**Selecting by work function from a set of films with (100) faces**

The task is to find, among 12 films with (100) faces, one whose work function is 5.152 eV to within 0.070 eV. Each candidate is calculated in turn with PBEsol in VASP. The table below lists the mean nearest-neighbour distance for each candidate, taken from earlier calculations.

```
candidate,crystal structure,film,mean nearest-neighbour distance (Å)
NiPdGe(100),P4/nmm,9.0 Å,2.38
Cs2BaZn6Sn6(100),–,"7 Å, Cs at the surface",2.88
LaCu2Si2(100),I4/mmm,8.2 Å,2.50
WMoSi4(100),C2/m,4.0 Å,2.51
TiSi(100),Pnma,6.5 Å,2.43
CoNi2Cu2Rh(100),–,"12 Å, Rh at the surface",2.43
TiCd(100),P4/nmm,10.0 Å,2.76
MnFeGe4(100),I422,11.7 Å,2.42
Zr3Ga2(100),P4/mbm,3.6 Å,2.77
RuP2(100),Pnnm,5.1 Å,2.23
CaLaNi4Si4(100),–,"8 Å, Ca at the surface",2.38
Mg3Zn2O5(100),C2/m,17.3 Å,2.04
```

We can be guided by a trend seen before in films with (100) faces: those with a larger mean nearest-neighbour distance mostly have a smaller work function.

Starting with NiPdGe(100), we find a work function of 4.736 eV.

Since the value is too low, we look for a smaller mean nearest-neighbour distance. RuP2(100), at 2.23 Å, gives 4.917 eV.

The linear estimate from the last two results is a mean nearest-neighbour distance of about 2.04 Å. We take Mg3Zn2O5(100), whose mean nearest-neighbour distance of 2.04 Å is nearest, and obtain 5.196 eV.

That matches the target of 5.152 eV, and the search is complete.